**Pressure as a means of setting the lattice parameter a of LaTiNO2 (Pmma)**

For LaTiNO2 (Pmma), the question is which pressure brings the lattice parameter a to 5.57 Å, within 0.01 Å. This is answered by calculations with r2SCAN in VASP. Runs are limited to 0, 5, 10 and 15 GPa, and no intermediate settings are available.

The initial calculation at 0 GPa yields 5.62 Å.

So far the value is too high. It is known that pressure usually shortens the lattice parameters. The search therefore moves to 10 GPa, which gives 5.53 Å.

A linear estimate from the last two results places the target near 5.6 GPa. We therefore run at 5 GPa, the closest available setting, and obtain 5.57 Å.

The target value is thus reached within the tolerance, and the search ends at this point.